The question here is which of 10 crystals with the cubic perovskite structure has a minimum direct gap of 1.692 eV, within 0.200 eV, where the minimum direct gap is calculated with PW91 in PySCF one candidate at a time. The geometries were taken from an earlier relaxation with PBE.

The mean atomic mass is already known for every candidate and is listed below.

| candidate | mean atomic mass (u) |
|---|---|
| SnPbO3 | 74.8 |
| HfPbO3 | 86.7 |
| SrHfO3 | 62.8 |
| CsMgF3 | 42.8 |
| HfGeO3 | 59.8 |
| KMgF3 | 24.1 |
| MgAgF3 | 37.8 |
| TlPbI3 | 158.5 |
| RbMgF3 | 33.4 |
| PbTiO3 | 60.6 |

Among crystals with the cubic perovskite structure, a higher mean atomic mass has mostly gone together with a smaller minimum direct gap in earlier results. We use this to choose the next candidate.

A first calculation for TlPbI3 gives a minimum direct gap of 1.292 eV. Because the result is too low, we choose SnPbO3 next, whose mean atomic mass of 74.8 u is lower. Its value is 1.765 eV. This crystal meets the tolerance, and the search closes after two runs.